This section finds the thickness of a film with (11-20) faces at which PtIr (R-3m) has a mean nearest-neighbour distance of 2.6226 Å, within 0.0030 Å. The runs use PET-OMAD-S in UPET. Runs are available only at 5.5, 6.9, 8.2 and 9.6 Å.

The first run, at 5.5 Å, gives 2.5608 Å.

The opening run used the extreme setting at one end. Its result was too low. So the search moves inward to 8.2 Å. This gives 2.6230 Å.

The result is close enough to the target. The search took two runs.